Finding the biaxial strain in the (10-10) plane that gives CoPd (R-3m) the wanted mean nearest-neighbour distance

For CoPd (R-3m), we look for the biaxial strain in the (10-10) plane at which the mean nearest-neighbour distance comes to 2.6636 Å, allowing 0.0030 Å either way. We use MACE-MPA-0 in MACE for each calculation. The available settings are -1.5, -0.75, 0, +0.75 and +1.5 %, and runs can only be done at these values.

The calculation at 0 % comes first and gives 2.6442 Å. So far the value is too low. Here some physics helps: stretching a crystal usually moves its atoms apart. Following that, we try +0.75 % and get 2.6571 Å.

The last step went the right way but not far enough, so we go further, to +1.5 %. This gives 2.6699 Å. Neither +0.75 % nor +1.5 % gets within the tolerance, even though the target of 2.6636 Å lies between their results and no setting lies between them. We take +1.5 % as the closest, with 2.6699 Å. For a rough idea, a straight line between the two results meets the target at about +1.13 %.

To sum up, this table shows each run we made, in the same order as in the text.

| strain (%) | mean nearest-neighbour distance (Å) |
|---|---|
| 0 | 2.6442 |
| 0.75 | 2.6571 |
| 1.5 | 2.6699 |